# Adjusting the volume per atom of Cu3Pt (Cu3Au type) by varying the strain along [001] under uniaxial stress

The question here is which strain along [001] under uniaxial stress gives Cu3Pt (Cu3Au type) a volume per atom of 12.58 Å³, to within 0.01 Å³. Calculations with r2SCAN, run in the unnamed code, are used to answer it. We can perform runs at -1.2, 0, +1.2 and +2.4 %, but at no other settings.

Run 1 is made at 0 %. It gives 12.52 Å³.

Because stretching a crystal usually gives it more volume, a result that is too low tells us which side to search next. The protocol takes +2.4 % and obtains 12.58 Å³.

The deviation from the target is now within the tolerance. The search therefore ends after two runs.